Target: an ionisation energy of 6.313 eV ± 0.080 eV, sought among 9 films with (11-20) faces that contain phosphorus. Each candidate is a separate HSEsol calculation in VASP. The crystal structures had been relaxed beforehand with PBE, not with the method used for these calculations. The table below lists the band gap of each candidate, taken from earlier calculations.

| candidate | crystal structure | film | band gap (eV) |
|---|---|---|---|
| AlInSbP(11-20) | P3m1 | 6.5 Å | 1.4 |
| HgSnPN(11-20) | P3m1 | 7.9 Å | 1.3 |
| BaYbPBr(11-20) | R3m | 4.4 Å | 1.9 |
| Al2PN(11-20) | P3m1 | 5.2 Å | 2.2 |
| CaGa2P2(11-20) | P6_3/mmc | 7.7 Å | 0.6 |
| AlIn2AsP2(11-20) | P3m1 | 6.2 Å | 1.3 |
| Al2AsP(11-20) | R3m | 4.0 Å | 2.8 |
| Al5As3P2(11-20) | R3m | 8.0 Å | 1.9 |
| In3SbAsP(11-20) | P3m1 | 6.6 Å | 1.0 |

The choice was guided by earlier results for films with (11-20) faces that contain phosphorus: where the band gap is larger, the ionisation energy is mostly higher as well.

1. First candidate: Al2PN(11-20), 5.942 eV.
2. Too low. Moving to a larger band gap, the search takes Al2AsP(11-20), at 2.8 eV, which returns 6.354 eV.

This crystal is therefore the one sought, and the search ends here.